The task is to find which of 8 crystals that contain cobalt has a formation energy of -0.36 eV/atom, within 0.02 eV/atom. The formation energy is computed with r2SCAN in the unnamed plane-wave code, one candidate at a time. The table below gives the known mean atomic mass of each candidate.

| candidate | mean atomic mass (u) |
|---|---|
| MnCoOsSi (F-43m) | 83.0 |
| Al3Co2Ag (P4/mmm) | 51.1 |
| TaCoSi2 (Pmmm) | 74.0 |
| CoCuAuSn (Pmmm) | 109.5 |
| CoNi3Pd4 (R3m) | 82.6 |
| Cs2LiCoF6 (R-3m) | 44.6 |
| Al2Ga2CoAu (R-3m) | 74.9 |
| Al5Co4Ru (P4/mmm) | 47.2 |

Earlier results for crystals that contain cobalt show that those with a higher mean atomic mass mostly have a higher formation energy. We use this to guide the choice of the next candidate. First up is Al2Ga2CoAu, with a calculated formation energy of -0.28 eV/atom. To bring the value down toward the target, we try a lower mean atomic mass. TaCoSi2, at 74.0 u, gives -0.13 eV/atom. The result for TaCoSi2 moved away from the target, against the rule of thumb, so mean atomic mass is not all that counts. The search continues. To bring the value down toward the target, we try a lower mean atomic mass. Al3Co2Ag, at 51.1 u, gives -0.36 eV/atom. This crystal falls within the tolerance of the target, so the search ends with it.